## Selecting from crystals with the antifluorite structure a crystal with a wanted minimum optical phonon frequency

Find, among 11 crystals with the antifluorite structure, one with a minimum optical phonon frequency of 151.3 cm⁻¹ within 7.0 cm⁻¹. Each candidate is calculated in turn with PET-OMat-S in UPET.

Start from mean nearest-neighbour distance, known for each candidate from earlier calculations.

```json
[
  {"candidate": "Hg2Pt", "mean nearest-neighbour distance (Å)": 2.8257},
  {"candidate": "Ta2Ni", "mean nearest-neighbour distance (Å)": 2.5727},
  {"candidate": "Mg2Pb", "mean nearest-neighbour distance (Å)": 2.9929},
  {"candidate": "Ir2P", "mean nearest-neighbour distance (Å)": 2.4207},
  {"candidate": "Cd2Ge", "mean nearest-neighbour distance (Å)": 2.8654},
  {"candidate": "Ag2Pb", "mean nearest-neighbour distance (Å)": 2.9192},
  {"candidate": "Al2Mo", "mean nearest-neighbour distance (Å)": 2.6309},
  {"candidate": "In2Ge", "mean nearest-neighbour distance (Å)": 2.9784},
  {"candidate": "V2Ni", "mean nearest-neighbour distance (Å)": 2.4182},
  {"candidate": "In2Cu", "mean nearest-neighbour distance (Å)": 2.7583},
  {"candidate": "Al2Cu", "mean nearest-neighbour distance (Å)": 2.4993}
]
```

Guide: in earlier results for crystals with the antifluorite structure, the minimum optical phonon frequency is mostly lower where the mean nearest-neighbour distance is larger. Calculating Cd2Ge first yields a minimum optical phonon frequency of 82.8 cm⁻¹. To bring the value up, we choose a smaller mean nearest-neighbour distance. Ta2Ni has 2.5727 Å and gives 146.8 cm⁻¹. This is the crystal sought, found after two runs.